The question here is which biaxial strain in the (0001) plane gives Al2SbAs (R3m) a minimum direct gap of 0.508 eV, within 0.007 eV. We calculate the minimum direct gap with PBE+D3(BJ), using CP2K 2026.2. For this question, the available settings are -1.5, -0.75, 0, +0.75 and +1.5 %, and we cannot compute any values in between.

We start at 0 % and obtain 0.486 eV. We are below the target but cannot yet tell which way to go, so we run at -1.5 % as well. This gives 0.555 eV. Drawing a straight line through the last two results, we place the target at about -0.48 %. At -0.75 %, the nearest setting we can use, the result is 0.522 eV. The search ends here without a setting that works. Between -0.75 % and 0 % the result crosses 0.508 eV, but both values fall outside the tolerance. Of the two, -0.75 % comes closest with 0.522 eV. A straight line between them hits the target at roughly -0.46 %.